# Which share of N replaced by C gives the wanted density of states near the Fermi level for TiNbN2 (P4/mmm)

The density of states near the Fermi level of TiNbN2 (P4/mmm) should come to 0.45 states/eV per atom, within 0.01 states/eV per atom. The question is which share of N replaced by C achieves this. Runs with LDA in Quantum ESPRESSO 7.5 are used to find out. Only 0, 25, 50, 75 and 100 % can be used. Other settings are not available for runs.

A first calculation at 75 % gives 0.32 states/eV per atom. Too low so far. To find the direction, the next run is at 100 %. The result is 0.31 states/eV per atom. The value moved away from the target. So the search turns round, to 25 %. The result is 0.41 states/eV per atom. The last step went the right way. It did not go far enough. The next run is at 0 %. It gives 0.45 states/eV per atom. The result meets the target of 0.45 states/eV per atom within the tolerance. The search stops after four runs.